# Finding the share of Cl replaced by Br at which CdCl2 (P-4m2) reaches a target volume per atom

To locate the share of Cl replaced by Br at which CdCl2 (P-4m2) attains a volume per atom of 30.0 Å³ within 0.3 Å³, we performed SevenNet-l3i5+D3(BJ) calculations in SevenNet 0.13.0 at several settings. The setup permits computations at 0, 25, 50, 75 and 100 %, and no further settings are included in the series.

We begin at 50 %, where the calculation yields 30.9 Å³. The result lies above the target. One run alone does not reveal the direction in which to move, so we try 100 % next and obtain 33.5 Å³. From a straight line through the last two points, the target should lie at about 33 %. The closest setting that can be used is 25 %, which yields 29.8 Å³. That is close enough to the target, so the search stops at this point, having taken three runs.

The runs described above are listed in the table below in the order in which they were carried out.

| share replaced (%) | volume per atom (Å³) |
|---|---|
| 50 | 30.9 |
| 100 | 33.5 |
| 25 | 29.8 |